The question was which of these 11 films with (110) faces has a surface energy of 0.487 J/m², give or take 0.080 J/m². I ran the candidates one by one with LDA in the unnamed code. Below is what earlier calculations give for the mean nearest-neighbour distance of each candidate.

| candidate | crystal structure | film | mean nearest-neighbour distance (Å) |
|---|---|---|---|
| FeSi(110) | CsCl type | 17.4 Å | 2.3095 |
| BN(110) | zinc blende | 3.8 Å | 1.4714 |
| GaSb(110) | zinc blende | 8.6 Å | 2.6081 |
| NiCu2(110) | fluorite | 11.3 Å | 2.2935 |
| InSb(110) | zinc blende | 13.7 Å | 2.7827 |
| RuSi(110) | CsCl type | 6.1 Å | 2.4675 |
| NiCu(110) | P4/mmm | 3.4 Å | 2.3571 |
| TiAg(110) | P4/nmm | 8.0 Å | 2.7396 |
| Ti2InAg(110) | P4mm | 4.6 Å | 2.6023 |
| In4Se3(110) | Pnnm | 9.3 Å | 2.6982 |
| LaNiSi(110) | I4_1md | 4.4 Å | 2.3601 |

Among films with (110) faces, a larger mean nearest-neighbour distance mostly goes with a lower surface energy. That guides the choice here.

The first candidate was RuSi(110). Its surface energy came out at 2.084 J/m². The value was too high, so the next candidate needed a larger mean nearest-neighbour distance. InSb(110) has 2.7827 Å. Its result was 0.517 J/m². This one fits, so I stopped here.